Finding the pressure that gives FeRh (CsCl type) a chosen volume per atom

The question here is at which pressure the volume per atom of FeRh (CsCl type) reaches 12.75 Å³, within 0.03 Å³. We answer it with PBEsol calculations in the unnamed code. The available settings are limited to -2, -1, 0, 0.3, 0.7, 1.5, 3, 5, 7.5 and 10 GPa.

The first run, at 0 GPa, gives 13.04 Å³. Our current value is too high, and pressure lowers the volume per atom. The search therefore moves to 3 GPa, which gives 12.87 Å³. From a straight line through the previous two runs, the estimate is about 5.12 GPa. The next run is at 5 GPa, as near to it as we can get, giving 12.76 Å³. The result is close enough to the target, so we are done after three runs.